## CaS (rock salt): setting the minimum direct gap by changing the pressure

For CaS (rock salt), the pressure is changed until the minimum direct gap is 3.06 eV, within 0.01 eV. All runs are done with PBEsol in Elk. All structures come from an earlier relaxation with r2SCAN. Only the values 0, 1.5, 3 and 6 GPa can be sampled in the calculations.

The starting point is 1.5 GPa. It gives 3.02 eV.
This is too low. One run does not show which way to go, so a second run is made at 6 GPa. It gives 2.91 eV.
A straight line through the last two runs reaches the target at about -0.1 GPa. The nearest available setting is 0 GPa, which gives 3.06 eV.
This meets the target of 3.06 eV within the tolerance. The search ends.